### Finding a target formation energy within crystals that contain rhenium

Which of 12 crystals that contain rhenium has a formation energy of -2.1727 eV/atom, within 0.0300 eV/atom? The formation energy is calculated for one candidate at a time with LDA in SIESTA. Earlier calculations provide the mean nearest-neighbour distance for every candidate. These values are collected below.

| candidate | structure | mean nearest-neighbour distance (Å) |
|---|---|---|
| ZrReTeS3 | P3m1 | 2.5177 |
| ReMoS4 | C2/m | 2.3746 |
| ReWTe2S2 | Pm | 2.4806 |
| Co3Pt2Re3 | P-6m2 | 2.5636 |
| ReSeS | P3m1 | 2.4444 |
| TaReSeS3 | P3m1 | 2.4299 |
| ReWSn2S8 | P3m1 | 2.4925 |
| Re4Te5SeS2 | P3m1 | 2.5734 |
| ReMoO6 | P4/mmm | 1.8627 |
| Re4TeSe5S2 | P3m1 | 2.5121 |
| ReSeS | R3m | 2.4307 |
| NbReSe3S | P3m1 | 2.5046 |

Earlier results for crystals that contain rhenium show that those with a larger mean nearest-neighbour distance mostly have a higher formation energy. This tendency guides the choice among the candidates.

The first candidate is Co3Pt2Re3, with a formation energy of -0.0415 eV/atom.

Because this is too high, the search moves to ReMoO6, a crystal with a smaller mean nearest-neighbour distance of 1.8627 Å. Its result is -2.1786 eV/atom.

The search thus ends with this crystal, which meets the target within the tolerance.